This section describes a search among 15 crystals with the rock-salt structure for a lattice parameter a of 5.21 Å (tolerance 0.09 Å). Candidates were calculated sequentially with PET-OMat-S in UPET 0.3.1.

For all candidates, the mean atomic mass is available beforehand, as listed below.

| candidate | mean atomic mass (u) |
|---|---|
| LiH | 4 |
| TiGe | 60 |
| InSb | 118 |
| ScN | 29 |
| AlSb | 74 |
| SnS | 75 |
| GdC | 85 |
| TaN | 97 |
| PbBi | 208 |
| CsBr | 106 |
| MgO | 20 |
| GdP | 94 |
| SiSn | 73 |
| SnSb | 120 |
| TaC | 96 |

Among crystals with the rock-salt structure, a higher mean atomic mass has in earlier results mostly gone with a larger lattice parameter a. The selection of candidates was guided accordingly. We began with GdP, obtaining a lattice parameter a of 5.74 Å. Since the result is too high, a candidate with a lower mean atomic mass was selected, namely SiSn (73 u), which gives 5.66 Å. This is too high, so a crystal with a lower mean atomic mass was chosen next: TiGe, with a mean atomic mass of 60 u. It gives 5.19 Å. This crystal is therefore the one sought, and the search ends here.